In this example we search for a value of the biaxial strain in the (111) plane. At that value, the strain normal to the plane of Fe3RhN (Pm-3m) should be 1.3 %, give or take 0.1 %. We use LDA in Quantum ESPRESSO for every run. Keep in mind that only a few settings are available. They are -1.6, -0.8, +0.8 and +1.6 %.

The first run is at −0.8 %. It gives 0.7 %.

The current value is too low. Here the physics helps, since a crystal that is stretched in a plane usually gets thinner across it. The next setting is therefore −1.6 %. It gives 1.3 %. That is what we wanted. The target of 1.3 % is reached within the tolerance, and the search ends after two runs.